Screening crystals of space group P4/mmm by formation energy

Find one of 9 crystals of space group P4/mmm whose formation energy is -1.00 eV/atom, within 0.10 eV/atom. You compute the candidates one after another using SevenNet-l3i5 in SevenNet. The following table shows, for each candidate, the mean nearest-neighbour distance that earlier calculations report.

```
candidate  mean nearest-neighbour distance (Å)
La2MgSiO6                                 2.00
Co2NiPt                                   2.53
Ba2CeNbO6                                 2.27
Zr3HfO8                                   2.22
HfCrN2                                    2.19
Fe3Co2                                    2.47
TiNiSi2                                   2.58
SrCaCu2S4                                 2.51
Ba2SnPbO6                                 2.28
```

Past results for crystals of space group P4/mmm guide the search. In these crystals a larger mean nearest-neighbour distance mostly means a higher formation energy. The search begins with TiNiSi2. The calculation yields a formation energy of -0.51 eV/atom. To bring the value down, you take SrCaCu2S4, with a smaller mean nearest-neighbour distance (2.51 Å), and obtain -1.03 eV/atom. The value is close enough to -1.00 eV/atom, so this crystal is the answer.